Setting the effective electron mass of CaCO3 (Pnma) by adjusting the biaxial strain in the (001) plane

Target: an effective electron mass of 1.399 mₑ for CaCO3 (Pnma), within 0.005 mₑ. The biaxial strain in the (001) plane is varied in SCAN runs with VASP. All crystal structures had been relaxed with another method, r2SCAN, before these runs. Calculations can be done at 0, +0.8, +1.6 and +2.4 % and at no other settings.

At 0 %, the first run gives 1.303 mₑ. The opening run took the outermost setting and fell short of the target. This leaves a single direction open. Moving to +1.6 % gives 1.364 mₑ. Drawing a straight line through the last two results puts the target near +2.52 %. The closest available setting is +2.4 %, which gives 1.401 mₑ. That is close enough to the target of 1.399 mₑ, and the search stops after three runs.